Out of 10 crystals that contain lithium, we want the one with a band gap of 5.32 eV, within 0.20 eV. Calculations use PBE in SIESTA and treat one candidate at a time. The formation energy of every candidate is already known from previous calculations. The values are collected here:

| candidate | structure | formation energy (eV/atom) |
|---|---|---|
| Na2LiScCl6 | Fm-3m | -2.01 |
| Li4Mg8Ga3Ag | Pm-3m | -0.21 |
| NaLiO | P4/nmm | -1.57 |
| LiNbF6 | R-3 | -3.24 |
| LiBiO3 | R-3 | -1.09 |
| Li4Mg2SnPb | R-3m | -0.31 |
| Li5GaTeN2 | P4/mmm | -0.54 |
| LiCoPO4 | R-3 | -1.81 |
| Li8CoO6 | P6_3cm | -1.72 |
| Li2Si2O5 | Ccc2 | -2.61 |

What we know from crystals that contain lithium is that a higher formation energy tends to come with a smaller band gap. The choice of candidates follows from this. The first calculation, for Na2LiScCl6, gives 3.67 eV. With the value too low, the next choice is Li2Si2O5, which has a lower formation energy of -2.61 eV/atom and gives 5.13 eV. This crystal matches the target of 5.32 eV, and the search ends after two runs.